**Finding the strain along [100] under uniaxial stress at which SiC (Cm) has the desired volume per atom**

At what strain along [100] under uniaxial stress does the volume per atom of SiC (Cm) reach 10.531 Å³, within 0.007 Å³? This is determined by calculations with AM05 in SIESTA 5.4.2. Calculations are possible at -0.8, 0, +0.8 and +1.6 % and at no other settings.

A first run is made at +1.6 %. It gives 10.578 Å³. The value obtained is too high. Physically, stretching a crystal usually gives it more volume. The search accordingly proceeds to 0 %, with a result of 10.511 Å³. The last two runs, joined by a straight line, point to about +0.48 %. At +0.8 %, the nearest setting available, the result is 10.545 Å³. Result: no setting found. The target (10.531 Å³) lies between the values from 0 % and +0.8 %, two neighbouring settings, and both miss the tolerance. The closest value is 10.545 Å³, from +0.8 %. A linear estimate between them gives about +0.47 %.